Matching a wanted band gap among crystals of space group R-3c

The question is which of 12 crystals of space group R-3c has a band gap of 3.69 eV, within 0.20 eV. The band gap is calculated with mBJ in VASP 6.6.1, for one candidate at a time. All structures had first been relaxed with PBEsol.

The table lists each candidate with its mean atomic mass, which is already known.

| candidate | mean atomic mass (u) |
|---|---|
| LiTaO3 | 47.2 |
| Sc2O3 | 27.6 |
| LiBiO3 | 52.8 |
| AlGaO3 | 28.9 |
| AlInS3 | 47.6 |
| TaCuO3 | 58.5 |
| HfHgO3 | 85.4 |
| Al2O3 | 20.4 |
| NiCO3 | 23.7 |
| LiPO3 | 17.2 |
| YAlO3 | 32.8 |
| TaAgO3 | 67.4 |

The choice is guided by earlier results. For crystals of space group R-3c, those with a higher mean atomic mass mostly show a smaller band gap.

The first candidate is YAlO3. Its band gap comes out as 6.16 eV.

The value is too high. So the search moves to a higher mean atomic mass. The next candidate is TaCuO3 (58.5 u), which gives 0.69 eV.

On a straight line through the last two points, the target lies at a mean atomic mass of about 44.4 u. LiTaO3, with 47.2 u, is nearest among those left. Its result is 4.60 eV.

A straight line through the last two results puts the target at a mean atomic mass of about 49.8 u. Of the candidates left, AlInS3 comes nearest, at 47.6 u. It gives 2.36 eV.

No crystal met the target. The search rule and the computed values together suggest a mean atomic mass of 47.2 u to 47.6 u. Every untried candidate lies outside this range. In total, four runs were made. The closest result was 4.60 eV, obtained for LiTaO3.